We looked for a Drude plasma energy of 7.004 eV, within 0.100 eV, among 13 crystals of space group R3m. One candidate at a time was calculated with PBEsol in GPAW. The following table reports, for each candidate, the Fermi velocity obtained in earlier calculations.

```
candidate  mean Fermi velocity (×10⁵ m/s)
NbWC                                  5.1
TiNbC                                 3.3
NbVCS                                 3.5
HfTaCN                                7.8
ZrTaCN                                7.7
TaSiC2                                3.7
MoSiC2                                3.1
Ti2CN                                 4.0
V2GaC                                 3.2
TiTaC2                                5.0
Nb2GaC                                4.8
TaNbC2                                5.4
Ta2GaC                                5.4
```

Among crystals of space group R3m, a higher Fermi velocity mostly goes with a higher Drude plasma energy, according to earlier results. We use this to guide the search. NbVCS was calculated first and gave a Drude plasma energy of 4.027 eV. The last result fell short of the target. We therefore moved to a higher Fermi velocity and calculated ZrTaCN (7.7 ×10⁵ m/s), obtaining 6.789 eV. The value was too low. The next candidate, HfTaCN, has a higher Fermi velocity of 7.8 ×10⁵ m/s, and it gave 6.978 eV. It is therefore the crystal that was looked for. The search required three runs.